### The band gap of Bi2Te3 (single layer) as a function of biaxial strain in its plane

The aim is to find the biaxial strain in its plane at which the band gap of Bi2Te3 (single layer) reaches 1.350 eV, within 0.010 eV. This is determined by a series of HSE06+D4 calculations in the unnamed code. The crystal structures used in these calculations had previously been relaxed with PBE. Within this study, a crystal can be evaluated at 0, +0.75, +1.5 and +2.25 % only.

Starting at 0 %, one obtains 1.426 eV. The first run used the extreme setting, and the value it gave is too high. Only settings on one side of the range remain, so +0.75 % is tried next. It gives 1.353 eV. The result lies within the tolerance, so the search is concluded.